# Finding the pressure that gives Zn2Al3InO8 (R-3m) a target lattice parameter c

At which pressure does the lattice parameter c of Zn2Al3InO8 (R-3m) reach 14.591 Å, within 0.010 Å? We answer this with r2SCAN calculations in GPAW 26.7.0. Only 0, 4, 8 and 12 GPa can be chosen as settings for a run.

The first run, at 0 GPa, gives 14.814 Å. At this point the value is too high. Recall that pressure usually shortens the lattice parameters. Following this, we move to 4 GPa, which gives 14.730 Å. The linear estimate from the two latest results is about 10.6 GPa. The closest setting to that is 12 GPa, which gives 14.589 Å. This is close enough to 14.591 Å, so the search is complete after three runs.

All the runs above appear in the table below, in the order in which they were performed.

```
pressure (GPa)   c (Å)
0               14.814
4               14.730
12              14.589
```